The task: among 16 crystals that contain zirconium, find one with an electron–phonon coupling constant of 0.56, within 0.03. Each candidate takes an r2SCAN calculation in the unnamed code, run one after another. The table below lists the Drude plasma energy of every candidate, taken from earlier calculations.

| candidate | structure | Drude plasma energy (eV) |
|---|---|---|
| Zr2AlSb3 | P-4m2 | 3.76 |
| Zr2C | CdI2 type | 3.40 |
| ZrTiSi | P4/nmm | 3.71 |
| ZrTiCN | R3m | 6.10 |
| Zr2CuSb3 | P-4m2 | 3.54 |
| ZrOs | CsCl type | 4.80 |
| ZrTaN2 | P-6m2 | 4.41 |
| ZrNbC2 | R-3m | 5.70 |
| Zr2GaSb3 | P-4m2 | 3.87 |
| ZrTiN2 | P4/mmm | 7.76 |
| ZrAlC2 | R-3m | 5.65 |
| Zr3MoSi2 | Fmm2 | 3.52 |
| Zr2S | P6_3/mmc | 2.73 |
| ZrW2 | cubic Laves | 4.57 |
| Zr2TiAl | P4/mmm | 4.68 |
| ZrTaN | P4/nmm | 5.29 |

For crystals that contain zirconium, earlier results suggest that the electron–phonon coupling constant is mostly larger when the Drude plasma energy is higher. We let this guide the search.

Starting with Zr2GaSb3, we get an electron–phonon coupling constant of 0.41.

This lies below the target. A crystal with a higher Drude plasma energy comes next, namely ZrW2 (4.57 eV), and the result is 0.21.

ZrW2 does not follow the rule of thumb, since its result is further from the target. So Drude plasma energy is only a rough guide, and the search continues. Since the value is too low, the next candidate has a higher Drude plasma energy: ZrNbC2 with 5.70 eV, giving 0.65.

Fitting a straight line to the last two points suggests a Drude plasma energy of about 5.47 eV. The candidate closest to that is ZrTaN (5.29 eV): 0.55.

So this is the crystal we wanted, found after four runs.